The aim is a crystal with an electron affinity of 4.9 eV, within 0.1 eV, chosen from 12 films with (010) faces. Candidates are calculated one by one with LDA in GPAW 26.7.0. These values rest on structures that had already been relaxed, using PBEsol rather than the present method. From earlier calculations I already know the band gap of each candidate:

```json
[
  {"candidate": "KClO3(010)", "crystal structure": "–", "film": "8 Å, O at the surface", "band gap (eV)": 4.946},
  {"candidate": "AgBiO2(010)", "crystal structure": "C2/m", "film": "8.8 Å", "band gap (eV)": 1.108},
  {"candidate": "Ta2O5(010)", "crystal structure": "Cmmm", "film": "13.0 Å", "band gap (eV)": 0.857},
  {"candidate": "HfO2(010)", "crystal structure": "P2_12_12", "film": "10.3 Å", "band gap (eV)": 2.478},
  {"candidate": "AlIn4As2P3(010)", "crystal structure": "Cm", "film": "6.2 Å", "band gap (eV)": 0.518},
  {"candidate": "ZnBe2CdTe3Se(010)", "crystal structure": "Cm", "film": "8.2 Å", "band gap (eV)": 2.181},
  {"candidate": "CsGaSe3(010)", "crystal structure": "P2_1/c", "film": "6.4 Å", "band gap (eV)": 1.921},
  {"candidate": "ZnCdO2(010)", "crystal structure": "Pmc2_1", "film": "12.0 Å", "band gap (eV)": 0.453},
  {"candidate": "Sn2Pb3Te3Se2(010)", "crystal structure": "Imm2", "film": "6.3 Å", "band gap (eV)": 0.716},
  {"candidate": "Ge2N2O(010)", "crystal structure": "Cmc2_1", "film": "8.7 Å", "band gap (eV)": 1.823},
  {"candidate": "Bi4Te3S3(010)", "crystal structure": "Cm", "film": "8.4 Å", "band gap (eV)": 0.835},
  {"candidate": "Si5Ge(010)", "crystal structure": "Imm2", "film": "11.6 Å, H-capped", "band gap (eV)": 0.845}
]
```

Within films with (010) faces, earlier results point to a trend: the band gap and the electron affinity mostly move in opposite directions. I choose the next candidate with this in mind.

For AgBiO2(010), the first candidate, I find 3.8 eV.

Since the value lies below the target, I choose a crystal with a smaller band gap. This is ZnCdO2(010) (0.453 eV), which gives 5.6 eV.

A straight line through the last two results puts the target at a band gap of about 0.708 eV. Of the crystals left, Sn2Pb3Te3Se2(010) comes nearest, at 0.716 eV, and it gives 3.5 eV.

The result is too low. The next candidate should have a smaller band gap, so I take AlIn4As2P3(010), with 0.518 eV, and obtain 4.8 eV.

That is within the tolerance, so this is the crystal I was looking for.